## Selecting by defect formation energy among indium vacancies

My question here is which of 11 indium vacancies reaches a defect formation energy of 7.57 eV, with a tolerance of 0.20 eV. I answered it by calculating candidates one after another with MACE-MPA-0 in MACE 0.3.16.

The table below gives the outward shift of the neighbours for each candidate, as obtained in earlier calculations.

```
candidate       crystal structure                                                                                       defect  mean outward shift of neighbours (Å)
In4AsPO10                      P1                                                   In vacancy (site 4 of 4), cell of 31 atoms                                   0.1
Ba4Mg2In2Si3Ge               Fmm2                                                                 In vacancy, cell of 23 atoms                                   0.1
GaInCu2S4                     I-4                                                                 In vacancy, cell of 31 atoms                                  -0.1
Al2GaInO6                      R3                                                                 In vacancy, cell of 39 atoms                                   0.1
In2O3                        Ia-3                                                   In vacancy (site 1 of 2), cell of 39 atoms                                   0.3
InAlSb2                     P-4m2                                                                 In vacancy, cell of 31 atoms                                  -0.3
AlIn5As6                     P3m1                                                   In vacancy (site 5 of 5), cell of 35 atoms                                  -0.3
GaIn3O6                        R3                                                   In vacancy (site 1 of 3), cell of 39 atoms                                   0.2
AlIn2As3                     Imm2                                                                 In vacancy, cell of 29 atoms                                  -0.3
InPS4                         I-4                                                                 In vacancy, cell of 29 atoms                                   0.4
Al2In2PN3                      Pm  In vacancy (next to 2 N and 2 P), −2.4% biaxial strain in the (001) plane, cell of 31 atoms                                  -0.3
```

To choose among the candidates, I rely on a trend seen in earlier results for indium vacancies: where the outward shift of the neighbours is larger, the defect formation energy is mostly higher as well. For the In vacancy in AlIn2As3, the first candidate, I obtain 2.17 eV. This is too low, so I turned to a crystal with a larger outward shift of the neighbours: the In vacancy in GaIn3O6, whose outward shift of the neighbours is 0.2 Å. It gives 7.12 eV. Too low. The next choice is therefore the In vacancy in In2O3, with a larger outward shift of the neighbours of 0.3 Å. Its result is 7.61 eV. I stop here, since this crystal meets the target of 7.57 eV.